**Adjusting share of Li replaced by Na to reach a set volume per atom in Li2O (antifluorite)**

This search looked for the share of Li replaced by Na that brought the volume per atom of Li2O (antifluorite) to 9.953 Å³, with a tolerance of 0.300 Å³, using LDA in SIESTA 5.4.2. Runs were possible only at the following settings: 0, 37.5, 50, 75 and 100 %.

Starting at 75 %, the calculated value was 12.210 Å³. As the value exceeded the target and one run could not show the direction, a second run was made at 50 %. It returned 10.936 Å³. Following a straight line through the last two points, the target was expected at about 31 %. The next run, at 37.5 %, gave 10.109 Å³. The result lay close enough to the target of 9.953 Å³, so the search stopped here.